# Adjustment of the number of layers to reach a chosen minimum direct gap for CdCl2 (R-3m)

For CdCl2 (R-3m), we look for the number of layers giving a minimum direct gap of 3.69 eV, accepting results within 0.02 eV. The calculations use PBE+D3(BJ) in Quantum ESPRESSO 7.5. The permitted settings are fixed at 1, 2, 3 and 4 layers, and no other values can be requested.

At 2 layers, the initial run yields 3.78 eV. Too high. A single run cannot indicate the direction of change, so we try 1 layer next, which gives 3.98 eV. The value has moved further from the target, so the search continues on the other side, at 4 layers. The result is 3.66 eV. Since 2 layers and 4 layers bracket the target, 3 layers is tried next and gives 3.70 eV. With this value inside the tolerance, the workflow finishes.